### Looking for the pressure that gives TaNb2N3 (C2/m) the wanted lattice parameter a

Task: tune the pressure until TaNb2N3 (C2/m) has a lattice parameter a of 13.640 Å, within 0.010 Å. All runs are r2SCAN in VASP 6.6.1. The available settings are limited to 0, 5, 10 and 15 GPa, and the answer must be sought among these.

The first run, at 0 GPa, gives 13.730 Å.
With the value too high and knowing that pressure usually shortens the lattice parameters, we step over to 10 GPa. That run gives 13.552 Å.
Drawing a straight line through the last two points puts the target near 5.1 GPa. So next is 5 GPa: 13.636 Å.
Close enough to 13.640 Å, so we're done.